Which of 14 films that contain selenium has a density of states near the Fermi level of 0.79 states/eV per atom, within 0.03 states/eV per atom? The density of states near the Fermi level is calculated with PBE in GPAW 26.7.0, one candidate at a time. From earlier calculations, each candidate has a known mean nearest-neighbour distance:

\begin{tabular}{lrrr}
\hline
candidate & crystal structure & film & mean nearest-neighbour distance (Å) \\
\hline
FeAuSe2(11-20) & R3m & 4.1 Å & 2.4272 \\
AlGeAsSe(110) & P4/mmm & 16.4 Å & 2.6185 \\
Ti3Se4(0001) & P6\_3/m & 8.9 Å & 2.5007 \\
ScSe(001) & rock salt & 10.9 Å & 2.7105 \\
AgTe2Se(100) & I4/mmm & 5.8 Å & 2.7274 \\
Sc2Te2Se(11-20) & P-6m2 & 6.5 Å & 2.7129 \\
FeCuSe2(11-20) & P3m1 & 5.9 Å & 2.3395 \\
Pt2TeSe2S(010) & Cm & 7.6 Å & 2.4528 \\
ZnCuSeS(11-20) & P3m1 & 5.7 Å & 2.2877 \\
MgCu2SnSe4(100) & C2/m & 6.3 Å & 2.4533 \\
PdSe2(111) & Pa-3 & 3.6 Å & 2.3862 \\
CoPdSeO(11-20) & R3m & 4.8 Å & 2.0179 \\
CuSe(10-10) & NiAs type & 6.7 Å & 2.5205 \\
GaSe(10-10) & NiAs type & 9.9 Å & 2.6961 \\
\hline
\end{tabular}

For films that contain selenium, a larger mean nearest-neighbour distance has mostly gone with a lower density of states near the Fermi level in earlier results. The choice is guided by that.

A first calculation, for CoPdSeO(11-20), returns 1.07 states/eV per atom.

Above target, so the search moves to a larger mean nearest-neighbour distance: ZnCuSeS(11-20) at 2.2877 Å gives 0.81 states/eV per atom.

This crystal is the one sought, matching 0.79 states/eV per atom. The search ends after two runs.